In this section, the biaxial strain in the (10-10) plane was sought at which the minimum direct gap of ZnCdSn2O6 (R3) reached 1.112 eV to within 0.009 eV. The runs were made with LDA in CP2K. Before these calculations, the structures had been relaxed with a different method, PBEsol. Only the settings 0, +1, +2 and +3 % were open to calculation.

The first run, at 0 %, gave 1.186 eV.

The first run used the extreme setting at one end of the available range, and its value was already too high. Only settings on one side of it could therefore bring the value down, and the next run used +1 %, which gave 1.116 eV.

The result at +1 %, 1.116 eV, was close enough to 1.112 eV, and the search stopped there.